I looked for the pressure that gives In3Co4Au (P-6m2) a mean nearest-neighbour distance of 2.533 Å, allowing 0.002 Å either way. The calculations use PBEsol in the unnamed plane-wave code. The available runs cover 0, 2.5, 5 and 7.5 GPa and nothing in between.

The run at 0 GPa comes out at 2.567 Å. With the value too high, I used what is known from physics: pressure usually brings the atoms closer together. That pointed me to 5 GPa, and the run gave 2.543 Å. Drawing a straight line through the last two results puts the target at about 7.1 GPa. At 7.5 GPa, the nearest setting I can use, the result is 2.533 Å. That is within the tolerance, so I ended the search here after three runs.